## Lattice parameter c of ScRu (CsCl type) as a function of share of Ru replaced by Cu

For ScRu (CsCl type), the lattice parameter c depends on the share of Ru replaced by Cu. Using PBE in VASP, we search for the share of Ru replaced by Cu that gives 5.58 Å, within 0.01 Å. Consider only 0, 33.3, 66.7 and 100 %, since runs at any other setting are not possible here.

A first calculation at 100 % gives 5.65 Å. At the outermost setting the value is too high. The remaining candidates all lie on one side, and the next is 33.3 %. This run gives 5.58 Å. Since this agrees with the target 5.58 Å within the tolerance, the search stops here.